Which of 14 crystals that contain titanium has a formation energy of -0.3152 eV/atom, within 0.0600 eV/atom? We calculated the formation energy with PET-OMat-S in UPET, one candidate at a time.

Earlier calculations give the mean nearest-neighbour distance of every candidate. These values are listed below.

<table>
<tr><th>candidate</th><th>mean nearest-neighbour distance (Å)</th></tr>
<tr><td>Hf3Ti3Cr2N8 (Immm)</td><td>2.1115</td></tr>
<tr><td>HfTi3CrN5 (I4mm)</td><td>2.0842</td></tr>
<tr><td>Ti8N5 (P-4m2)</td><td>2.0586</td></tr>
<tr><td>TiTa2Nb2WN6 (P-6)</td><td>2.0743</td></tr>
<tr><td>Hf3Ti5N8 (P2/m)</td><td>2.1562</td></tr>
<tr><td>TiBe12 (I4/mmm)</td><td>2.1599</td></tr>
<tr><td>TiWPS (P-6m2)</td><td>2.4548</td></tr>
<tr><td>Ti3VWC5 (R3m)</td><td>2.1444</td></tr>
<tr><td>Ti2NbAl12Mo (P4/mmm)</td><td>2.7079</td></tr>
<tr><td>Zr2HfTiN4 (P4/mmm)</td><td>2.2557</td></tr>
<tr><td>Ti2MnRh (P4/mmm)</td><td>2.6036</td></tr>
<tr><td>Ti2NiMo (Heusler)</td><td>2.6634</td></tr>
<tr><td>HfTi2W3N6 (P3m1)</td><td>2.1791</td></tr>
<tr><td>Ti6GaSb (P-6m2)</td><td>2.8848</td></tr>
</table>

Earlier results for crystals that contain titanium show that those with a larger mean nearest-neighbour distance mostly have a higher formation energy. We used this to guide the choice.

We began with Hf3Ti5N8, which gives -1.7756 eV/atom. To raise the result, we chose Ti6GaSb, whose mean nearest-neighbour distance is larger (2.8848 Å). This gives -0.3302 eV/atom. The result is within the tolerance, so the search ends with this crystal after two runs.